We look for a crystal with a minimum optical phonon frequency of 22.6 cm⁻¹, give or take 5.0 cm⁻¹, among 9 crystals of space group Pm. The calculations use PBEsol in VASP and are done for one candidate at a time.

The table below lists the volume per atom for each candidate, taken from earlier calculations.

| candidate | volume per atom (Å³) |
|---|---|
| MgZn2CdS4 | 21.4 |
| AlGa2InBi2As2 | 28.4 |
| ZnBe3O4 | 8.0 |
| ZnSnS2 | 22.8 |
| YAlGa2N4 | 12.6 |
| Si5GeN8 | 10.8 |
| Cd4TeSe2S | 28.7 |
| Ga6Sb3AsP2 | 24.6 |
| MgZnCd2O4 | 13.8 |

We can be guided by a trend seen before in crystals of space group Pm: those with a larger volume per atom mostly have a lower minimum optical phonon frequency.

We start with Si5GeN8. The calculation gives 151.0 cm⁻¹. This is too high, so we turn to a crystal with a larger volume per atom: Cd4TeSe2S, with 28.7 Å³. It gives 23.3 cm⁻¹. This is the crystal we were looking for, so the search ends after two runs.